### Screening point defects in crystals that contain sodium for a given defect formation energy

Which of 11 point defects in crystals that contain sodium has a defect formation energy of 4.293 eV, within 0.100 eV? The defect formation energy is calculated for one candidate at a time, with SevenNet-0 in SevenNet 0.13.0.

The table lists the candidates with their outward shift of the neighbours. The values come from earlier calculations.

| candidate | crystal structure | defect | mean outward shift of neighbours (Å) |
|---|---|---|---|
| Ba3Na2SrLi2H12 | P-4m2 | Li vacancy, cell of 39 atoms | 0.120 |
| NaLiAsPN4 | I-4 | Li vacancy, cell of 31 atoms | 0.059 |
| Na2LiSbO4 | P-6m2 | Li-on-Na antisite, −1% biaxial strain in the (0001) plane, cell of 32 atoms | −0.172 |
| KNa4Cl5 | Immm | Cl vacancy (site 3 of 3), cell of 29 atoms | 0.146 |
| Na2AuSn | F-43m | Au vacancy, cell of 31 atoms | −0.019 |
| NaCuAs | P6_3/mmc | Cu vacancy, cell of 23 atoms | −0.075 |
| Na6GeSe | P-6m2 | Na vacancy (9-fold site), cell of 23 atoms | −0.291 |
| NaScO2 | R-3m | Na vacancy, cell of 27 atoms | 0.068 |
| Na2CuF4 | P2_1/c | F vacancy (3-fold site), cell of 27 atoms | 0.214 |
| NaRhO2 | R-3m | Na vacancy, cell of 27 atoms | 0.064 |
| NaAuF4 | I4/mcm | Au vacancy, cell of 23 atoms | 0.263 |

For point defects in crystals that contain sodium, earlier results link a larger outward shift of the neighbours with a higher defect formation energy in most cases. The choice of the next candidate followed this rule.

1. The Li-on-Na antisite in Na2LiSbO4 is calculated first. Its defect formation energy comes out as −0.312 eV.
2. The result is below the target. So the next candidate has a larger outward shift of the neighbours: the Au vacancy in NaAuF4, at 0.263 Å. It gives 4.348 eV.

This crystal is the one sought. The search needed two runs in total.